### Screening crystals of space group Imm2 by bulk modulus

Which of 10 crystals of space group Imm2 has a bulk modulus of 149.8 GPa, within 7.0 GPa? The bulk modulus is calculated with SevenNet-0+D3(BJ) in SevenNet 0.13.0, one candidate at a time.

Earlier calculations give the formation energy of each candidate, listed in the table below.

```
candidate   formation energy (eV/atom)
Mo2TeS3                        -0.8417
Ti2SiSnO8                      -2.6109
Hf2SiGeO8                      -2.8290
TaNbN2                         -1.1100
AlInCu2O4                      -1.5903
Mg5SeS4                        -1.4447
In5Sb4As                       -0.0574
WMo3Se2S6                      -0.9476
Zr2SiSnO8                      -2.7148
Al2Ga2InP5                     -0.4259
```

The choice is guided by earlier results for crystals of space group Imm2, where a lower bulk modulus is mostly found together with a higher formation energy.

Starting with Mg5SeS4, the result is 55.4 GPa.

The result is too low, so the search moves to a lower formation energy. For Ti2SiSnO8, with -2.6109 eV/atom, the value is 219.9 GPa.

With the value above the target, AlInCu2O4 is chosen for its higher formation energy of -1.5903 eV/atom. It yields 147.8 GPa.

The search among the candidates therefore ends with this crystal, whose result lies within the tolerance.